Finding the biaxial strain in the (111) plane at which AlSb (zinc blende) reaches a target minimum direct gap

The task is set for AlSb (zinc blende). At which biaxial strain in the (111) plane does its minimum direct gap come to 0.66 eV, within 0.04 eV? Calculations with RPBE in Quantum ESPRESSO are used to answer this. Available settings: 0, +1.5, +3 and +4.5 %. No other settings can be run.

The starting point is 0 %. There, 1.18 eV is found.

Too high a value was returned by the first run. That run had been made at an extreme setting. For this reason the remaining candidates all lie on one side, and +3 % is taken next. The result is 0.66 eV. The result is close enough to 0.66 eV, and the search is complete.